At what pressure does the density of CoSi2 (fluorite) reach 5.146 g/cm³, to within 0.010 g/cm³? We answer this with r2SCAN calculations in the unnamed plane-wave code. Since calculations could be done at 0, 2, 4 and 8 GPa only, the question must be answered among these values.

The search opens with a run at 0 GPa, which gives 5.092 g/cm³. 4 GPa is the next choice: the value is too low, and pressure raises the density. It yields 5.192 g/cm³. A straight line through the last two runs reaches the target at about 2.2 GPa. The nearest available setting is 2 GPa, which gives 5.143 g/cm³. That is close enough to 5.146 g/cm³, and the search stops after three runs.